Calculations with PET-OMat-S in UPET are made for one candidate at a time to find which of 13 crystals that contain manganese has a transverse speed of sound of 3.20 km/s to within 0.08 km/s. The mean atomic mass is already known for all candidates and is listed as follows.

| candidate | structure | mean atomic mass (u) |
|---|---|---|
| MnCoRu2 | P3m1 | 79.00 |
| Mn2ReSn | Heusler | 103.70 |
| Mn2Fe5Co | C2/m | 56.00 |
| MnFeCo | P3m1 | 56.57 |
| Mn2TeS | Cm | 67.38 |
| LaMnPb2 | I4/mmm | 152.06 |
| MnZn2Te3 | Imm2 | 94.75 |
| MnFe6NiPt2 | P4mm | 83.89 |
| MnFe6PdPt2 | P4mm | 88.66 |
| Mn5Ni2Pt3 | P4/mmm | 97.73 |
| MnFeNi6 | Fm-3m | 57.87 |
| Mn5Ga3 | P6_3/mcm | 60.48 |
| MgMn6Al2GaAs3 | P-6m2 | 54.03 |

Guiding rule, from earlier results for crystals that contain manganese: the mean atomic mass and the transverse speed of sound mostly move in opposite directions, so a higher mean atomic mass points to a lower transverse speed of sound. Mn2ReSn is calculated first and gives 1.81 km/s. Too low. Moving to a lower mean atomic mass, MgMn6Al2GaAs3 (54.03 u) is calculated and yields 3.35 km/s. Linear estimate from the last two points: mean atomic mass about 58.87 u. The closest remaining candidate is MnFeNi6, at 57.87 u, which yields 3.28 km/s. The value agrees with 3.20 km/s within tolerance, which identifies this crystal as the one being searched for.